## Searching among crystals of three elements for a target effective electron mass

The aim is to find which of 12 crystals of three elements has an effective electron mass of 0.395 mₑ, within 0.010 mₑ. The effective electron mass is calculated for one candidate at a time with SCAN in VASP 6.6.1. The crystal structures had been relaxed with PBEsol before these calculations.

Earlier calculations provide the band gap of each candidate, as listed below.

```
candidate,band gap (eV)
BaPbCl6 (R-3m),0.7
ScAl2N3 (I-4m2),2.9
KLaO2 (P6_3/mmc),1.5
B2PN (R3m),0.4
NaScO2 (R-3m),4.6
MoTe3O12 (Im-3m),0.8
YGaN2 (R-3m),2.0
Ga2InN3 (P3m1),0.7
CsKCl2 (Cmcm),5.2
Ga2CdS4 (I-4),2.7
LaYTe3 (P3m1),1.0
Al2CS (P3m1),2.0
```

Among crystals of three elements, a larger band gap has mostly come with a larger effective electron mass in earlier results. The search used this to decide which candidate to try.

1. NaScO2 is calculated first, with a result of 1.122 mₑ.
2. The value lies above the target. The next candidate, B2PN, has a smaller band gap of 0.4 eV and gives 0.398 mₑ.

The search stopped here, since this crystal gives the required value within the tolerance.